To find which of 12 crystals of space group P4mm that contain nickel reached a density of states near the Fermi level of 0.642 states/eV per atom, within 0.030 states/eV per atom, candidates were calculated singly with PBE in CP2K 2026.2. The calculations started from structures that had already been relaxed with PBEsol.

The known mean atomic mass of the candidates is shown in the following table.

| candidate | mean atomic mass (u) |
|---|---|
| Al5Ni2IrRu2 | 65 |
| TaAlNiCu | 83 |
| Al3CoNiPt | 66 |
| AlNiRuMo | 71 |
| TiAlNiRh | 59 |
| AlNiCuPt | 86 |
| AlGaNiRu | 64 |
| TiNiIrRu | 100 |
| TiNiPtRu | 101 |
| Ni3Pt2Ru3 | 109 |
| Al3CoNiRu | 50 |
| TaAlCoNi | 81 |

Earlier results for crystals of space group P4mm that contain nickel showed that those with a higher mean atomic mass mostly had a higher density of states near the Fermi level, and this guided the choice.

First came TiNiIrRu, and its density of states near the Fermi level turned out to be 0.928 states/eV per atom.

That was too high, so the next candidate had a lower mean atomic mass: TaAlCoNi, with 81 u. It gave 0.650 states/eV per atom.

This crystal met the target, and the search ended there.